GeBiSbTe4 (single layer): share of Te replaced by Se needed for a given mean nearest-neighbour distance

Looking for the share of Te replaced by Se that gives GeBiSbTe4 (single layer) a mean nearest-neighbour distance of 2.8318 Å (within 0.0090 Å). Using PET-OMAD-S in UPET. We can compute at 0, 25, 50, 75 and 100 % and at no other settings.

Initial setting 100 %. Got 2.7997 Å.

The value from the first run was too low. That run was already at an end of the available settings. So the search moves to the one side left. Next is 50 %, with 2.8729 Å.

From a straight line through the last two results: about 78 %. Nearest setting, 75 %, gives 2.8279 Å.

This meets the target of 2.8318 Å. Done after three runs.